## Finding a crystal with a set formation energy among crystals that contain titanium

This part of the report searches 16 crystals that contain titanium for one with a formation energy of -2.32 eV/atom, within 0.09 eV/atom, and the formation energy of each candidate is calculated in turn with PBEsol in GPAW 26.7.0.

From earlier calculations, the mean nearest-neighbour distance is available for every candidate, as shown in the following table.

```
candidate          mean nearest-neighbour distance (Å)
Ti3Al6Ni2W (P2/m)                                 2.54
Ti5Sn3 (P6_3/mcm)                                 2.72
Ti2TaPdSi4 (Pmmm)                                 2.56
Ti2SiGeN4O2 (P1)                                  1.76
Ti3Ga (P6_3/mmc)                                  2.77
TiO2 (P6_3/mmc)                                   1.81
Ti3V2N5 (Immm)                                    2.07
ZrTiS4 (R-3m)                                     2.48
HfTiN2 (P-3m1)                                    2.19
TiWN2 (P4/mmm)                                    2.12
TiAlCuAg (P4mm)                                   2.64
TiW2 (CdI2 type)                                  2.71
Zr2TiN3 (Immm)                                    2.20
Ti2TaNbCo8 (R3m)                                  2.44
Hf3TiS8 (I-42m)                                   2.42
Zr2TiTaSi4 (Pm)                                   2.53
```

Among crystals that contain titanium, previous results suggest that when the mean nearest-neighbour distance is larger, the formation energy is mostly higher too, so this relation was used to select candidates.

The first candidate is Ti3Ga, whose formation energy comes out as -0.35 eV/atom. The value is above the target, so the search moves to a candidate with a smaller mean nearest-neighbour distance. This is Ti3V2N5, whose mean nearest-neighbour distance is 2.07 Å, and it gives -1.59 eV/atom. Since the result is too high, I chose a crystal with a smaller mean nearest-neighbour distance next, namely TiO2 (1.81 Å), and it gives -2.99 eV/atom. Because none of the untried candidates has a mean nearest-neighbour distance between 1.81 Å and 2.07 Å, which is where the results and the search rule place the wanted crystal, we stopped after three runs. The closest value belonged to TiO2, namely -2.99 eV/atom.